## Volume per atom among crystals that contain phosphorus

The task is to identify which of 16 crystals that contain phosphorus has a volume per atom within 0.7 Å³ of 32.8 Å³, calculating the volume per atom with PET-MAD-S 1.6 in UPET 0.3.1 for one candidate at a time.

The following table gives the known mean atomic mass of every candidate.

\begin{tabular}{lrr}
\hline
candidate & structure & mean atomic mass (u) \\
\hline
Ga2In2P3F3 & R3 & 52 \\
Al2Ga4AsP5 & Pmm2 & 47 \\
Ca3PN & Pnma & 33 \\
AlIn3AsP3 & P3m1 & 67 \\
GaB2P3 & I-4m2 & 31 \\
In4Sb3P & P-4m2 & 107 \\
Hg4PTe2Br & Pmm2 & 146 \\
In6PN5 & P3m1 & 66 \\
Al5Sb2P3 & R3m & 47 \\
Al3Ga5P4N4 & P1 & 38 \\
ScAl2P3 & P-6m2 & 32 \\
Al5Sb2As2P & R3m & 56 \\
NbVPC & P-6m2 & 47 \\
InIrP & half-Heusler & 113 \\
Al4Sb2AsP & P-42m & 57 \\
Ca6Ag6SbAsP4 & P-6 & 67 \\
\hline
\end{tabular}

For crystals that contain phosphorus, earlier results indicate that the volume per atom is mostly larger where the mean atomic mass is higher. The choice of candidates follows this trend.

First, Ca3PN is calculated. Its volume per atom is 20.8 Å³.

The result falls short of the target. Moving to a higher mean atomic mass, we take In4Sb3P (107 u), which gives 32.4 Å³.

This crystal fits the requirement within the tolerance, which completes the search after two runs.